The density of GaAs (zinc blende) is to be brought to 5.248 g/cm³, with a tolerance of 0.060 g/cm³, by varying the share of As replaced by P. All values are obtained from PET-OMAD-S calculations in UPET. The settings at which a calculation may be performed are restricted to 0, 25, 50, 75 and 100 %.

At 50 %, the calculation yields 4.766 g/cm³.

As the result lies too low and one run gives no direction, a second calculation is carried out at 75 %. It yields 4.474 g/cm³.

Drawing a straight line through the two most recent results places the target at about 9 %. The calculation is carried out at 0 %, the setting closest to this, giving 5.287 g/cm³.

This is within the tolerance, and the search is ended.

The runs are collected in the following table, in the order in which they were made.

\begin{tabular}{lr}
\hline
share replaced (\%) & density (g/cm³) \\
\hline
50 & 4.766 \\
75 & 4.474 \\
0 & 5.287 \\
\hline
\end{tabular}